What pressure brings the maximum zone-centre phonon frequency without LO shift of RbLuAsI (R3m) to 170 cm⁻¹, within 1 cm⁻¹? This was settled by calculations with PBEsol, using VASP 6.6.1. Runs can only be carried out at the following settings: 0, 1, 2 and 4 GPa.

A value of 187 cm⁻¹ was obtained from the first run, at 4 GPa. Since the first run already used an extreme setting and its value came out too high, the search could only continue in one direction. The next run was made at 1 GPa, which gave 175 cm⁻¹. From a straight line through the last two runs, the target is expected at about -0.2 GPa. The closest available setting is 0 GPa, and it gave 171 cm⁻¹. With this result the target of 170 cm⁻¹ is reached within the tolerance, and the search was ended after three runs.